**Biaxial strain in the (001) plane as a means to set the density of Ba2GeSnO6 (P4/mmm)**

For Ba2GeSnO6 (P4/mmm), the density is to reach 7.16 g/cm³, within 0.02 g/cm³. The biaxial strain in the (001) plane needed for this is found with PBEsol calculations in GPAW. Values can be obtained at -1.2, 0, +1.2 and +2.4 %, but not in between.

The search starts at +2.4 %. This gives 6.92 g/cm³. The result so far is too low. Since stretching a crystal usually lowers its density, the next setting is +1.2 %. It gives 7.03 g/cm³.

A linear estimate from the last two runs puts the target near -0.2 %. The closest available setting is 0 %, which gives 7.15 g/cm³. With this, the target is reached. Three runs were needed in total.